Sought: a crystal, out of 12 films with (110) faces, whose ionisation energy is within 0.060 eV of 5.389 eV. Method: SCAN. Program: VASP. One candidate per run. Structures: relaxed with PBEsol prior to the calculations reported here.

The band gap of each candidate, known from earlier calculations, is listed below.

```
candidate       crystal structure                     film  band gap (eV)
CsBr(110)               CsCl type                    9.0 Å           4.62
SnSe(110)               rock salt                    4.2 Å           1.42
InAs(110)                       –  11 Å, As at the surface           0.86
CsI(110)                rock salt                   10.8 Å           4.19
AlN(110)                rock salt                    5.7 Å           1.12
NaBS2(110)                 P2_1/c                    8.5 Å           2.39
BaSrS2(110)                     –   8 Å, Ba at the surface           2.57
ScAlGaN3(110)                I4mm                    8.6 Å           1.91
SrCaS2(110)                     –   8 Å, Ca at the surface           2.70
Sc2AlGaN4(110)             P4/mmm                    6.5 Å           0.60
GaSb(110)             zinc blende                    4.3 Å           0.97
SiGeO4(110)                I4_1md                    4.3 Å           3.71
```

In earlier results for films with (110) faces, band gap and ionisation energy mostly rise together, with a larger band gap corresponding to a higher ionisation energy. Candidates are chosen accordingly.

Starting with BaSrS2(110) gives 3.704 eV. The value is below the target. The next candidate, CsBr(110), has a larger band gap (4.62 eV) and gives 5.430 eV. This meets the target within the tolerance, and the search among the crystals ends here.